We look for the biaxial strain in the (0001) plane that brings the volume per atom of MgZn3O4 (P3m1) to 12.448 Å³. A deviation of 0.010 Å³ is allowed. The method is PBE, in VASP. Runs are possible only at -1, -0.5, 0, +0.5 and +1 %.

We begin at 0 % and get 12.347 Å³. The value so far is too low. We know that stretching a crystal usually gives it more volume. So the next setting is +0.5 %. It gives 12.410 Å³. The last two runs give a straight line. It reaches the target at about +0.80 %. We run at +1 %, the nearest setting, and get 12.471 Å³. The results for +0.5 % and +1 % bracket 12.448 Å³. Both miss the tolerance. We report +1 % as the closest, with 12.471 Å³. A straight line through the two results gives about +0.81 % for the target.